This search varies the pressure for MgS (P6_3mc) until its volume per atom comes within 0.100 Å³ of 22.325 Å³. Each run uses CHGNet 0.3.0 in the chgnet package. Runs are possible only at 0, 1.5, 3, 4.5 and 6 GPa.

Starting at 0 GPa, the calculation returns 23.074 Å³.

Because pressure lowers the volume per atom, a value that is too high calls for a step toward 1.5 GPa. That run yields 22.381 Å³.

This meets the target of 22.325 Å³ within the tolerance, and the search stops.